The volume per atom of BN (P-6m2) as a function of strain along [1-100] under uniaxial stress, with a search for a target value

Using rev-vdW-DF2 in VASP, I searched for the strain along [1-100] under uniaxial stress that gives BN (P-6m2) a volume per atom of 8.62 Å³, within 0.02 Å³. The available settings are -4.5, -3, -1.5 and 0 %, and I have no runs between them.

Starting at 0 %, I get 8.84 Å³.
So far the result is too high, and stretching a crystal usually gives it more volume. I therefore tried -3 % next and got 8.63 Å³.
It meets the target of 8.62 Å³ within the tolerance, so I made no further runs.